Mean nearest-neighbour distance of KHf2BiO6 (Amm2) and the biaxial strain in the (001) plane required for a given value

The task is to find the biaxial strain in the (001) plane at which KHf2BiO6 (Amm2) has a mean nearest-neighbour distance of 2.1399 Å, to within 0.0010 Å. The answer is sought through PET-OMAD-S calculations in UPET. Results can be obtained at 0, +1.5, +3 and +4.5 % and at no other setting.

Starting at 0 %, one obtains 2.1254 Å.

The value so far is too low. Since stretching a crystal usually moves its atoms apart, the next setting is +1.5 %, which gives 2.1354 Å.

The last step went the right way but not far enough, so the next run is at +3 %, further on. It gives 2.1401 Å.

The result meets the target within the tolerance, and the search stops here, after three runs.